**Matching a desired density within crystals of space group P2_1/m**

Which of 10 crystals of space group P2_1/m has a density of 14.0 g/cm³, within 0.4 g/cm³? Candidates are calculated one at a time with PBEsol in VASP 6.6.1.

The table gives the known mean atomic mass for every candidate.

| candidate | mean atomic mass (u) |
|---|---|
| HfTa2C3 | 96.07 |
| Ni3Si2Ge | 50.81 |
| Hf2GeN4 | 69.38 |
| ZrTiS4 | 44.56 |
| CuAu2Sn | 144.05 |
| KIO3 | 42.80 |
| Na5InSe4 | 54.57 |
| BaHfAl2O6 | 46.58 |
| TiNi | 53.28 |
| NiPtGe2 | 99.76 |

We rely on a trend found in earlier results for crystals of space group P2_1/m. A higher mean atomic mass there mostly comes with a higher density. This trend informs which candidate to try.

Starting with ZrTiS4, the result is 4.0 g/cm³. The result is below the target. A higher mean atomic mass is chosen next: CuAu2Sn, with 144.05 u, which gives 13.9 g/cm³. This value is within the tolerance. The search ends with this crystal, after two runs.